Search over 10 crystals of space group P4/mmm for a Fermi velocity of 4.797 ×10⁵ m/s, within 0.200 ×10⁵ m/s. Method: LDA. Program: CP2K 2026.2. One candidate per run. Mean nearest-neighbour distance for each candidate, from earlier calculations:

| candidate | mean nearest-neighbour distance (Å) |
|---|---|
| TiInP2 | 2.5561 |
| AlCuO2 | 1.9306 |
| ZrCrN2 | 2.1589 |
| ScAgO2 | 2.1396 |
| HgSnTeSe | 2.9318 |
| CoNiSi2 | 2.3716 |
| CuPbBi2 | 3.0395 |
| ZnFeO2 | 2.0906 |
| MnAl | 2.5509 |
| CuScO2 | 2.0068 |

For crystals of space group P4/mmm, mean nearest-neighbour distance and Fermi velocity mostly rise together: a larger mean nearest-neighbour distance, a higher Fermi velocity. This guides which candidate comes next.

Run 1 is CoNiSi2. Its Fermi velocity comes out as 4.163 ×10⁵ m/s. The result is below the target. MnAl has a larger mean nearest-neighbour distance (2.5509 Å) and is tried next. It gives 4.829 ×10⁵ m/s. This crystal meets the target. Done.